## Tuning the lattice parameter a of Hf3Nb2C5 (R-3m) through the pressure

To find the pressure at which Hf3Nb2C5 (R-3m) attains a lattice parameter a of 3.187 Å, within 0.002 Å, we performed a series of PET-OMAD-S calculations with UPET. Since runs are possible only at 0, 2.5, 5 and 10 GPa, the answer is restricted to these values.

The first calculation, at 2.5 GPa, gives 3.198 Å. It is known that pressure usually shortens the lattice parameters. As the current result was too high, this pointed to 10 GPa as the next setting, and the run there gave 3.168 Å. A straight line through the last two results reaches the target at about 5.3 GPa. The nearest available setting is 5 GPa, which gives 3.187 Å. This is close enough to the target of 3.187 Å to fall within the tolerance, which ended the search.